We seek, among 13 crystals of two elements, a crystal with a formation energy of −1.0613 eV/atom. A deviation of 0.0900 eV/atom is accepted. Each candidate is calculated separately with PW91, using ABINIT 10.8.3.

The volume per atom of each candidate is known from earlier calculations. The values are listed below.

```
candidate         volume per atom (Å³)
SrAu2 (P6/mmm)                   26.04
WP (WC type)                     14.73
Si3Sn5 (P-43m)                   29.93
HfN (rock salt)                  11.72
AgMo (CsCl type)                 16.74
NbN (rock salt)                  10.84
WN (wurtzite)                    11.89
WN (zinc blende)                 12.69
WN (rock salt)                   10.35
AgMo (Cmmm)                      16.51
MoP (WC type)                    14.62
TiN (rock salt)                   9.58
AgMo (R-3m)                      16.55
```

For crystals of two elements, earlier results indicate that the volume per atom and the formation energy tend to rise together. This informs which candidate to try.

The search starts with Si3Sn5, which gives 0.1407 eV/atom.

The result lies above the target. We therefore turn to a crystal with a smaller volume per atom: SrAu2, at 26.04 Å³. Its value is −0.7838 eV/atom.

Too high. We move to a smaller volume per atom and select AgMo (R-3m), with 16.55 Å³. There the value is 0.5059 eV/atom.

The result for AgMo (R-3m) moved away from the target, against the rule of thumb. The volume per atom is not all that counts. The search continues. Since the last value is too high, the next candidate is TiN, with a smaller volume per atom of 9.58 Å³. We obtain −1.8008 eV/atom.

The last two results define a straight line. It reaches the target at a volume per atom of about 11.81 Å³. Among those left, WN (wurtzite) is closest, at 11.89 Å³, and gives −0.1376 eV/atom.

A straight line through the last two results puts the target at a volume per atom of about 10.61 Å³. Of the remaining candidates, NbN comes nearest, at 10.84 Å³. It gives −1.0226 eV/atom.

With this result the target is met. The search ends here.